Volume per atom of Si4GeSnC4 (Imm2) as a function of biaxial strain in the (001) plane

A series of PBE calculations with VASP 6.6.1 was used to identify the biaxial strain in the (001) plane at which the volume per atom of Si4GeSnC4 (Imm2) comes to 13.120 Å³, within 0.040 Å³. Calculations are available only at the following settings: -2, -1, 0, +1 and +2 %.

The first setting, +2 %, gives a value of 13.456 Å³. It is known that stretching a crystal usually gives it more volume. As the value so far was too high, the search moved to +1 %, where the result was 13.278 Å³. The straight line through the last two points meets the target at roughly +0.1 %. We therefore ran 0 %, the nearest available setting, and obtained 13.100 Å³. This agrees with the target of 13.120 Å³ within the tolerance, and the search ends after three runs.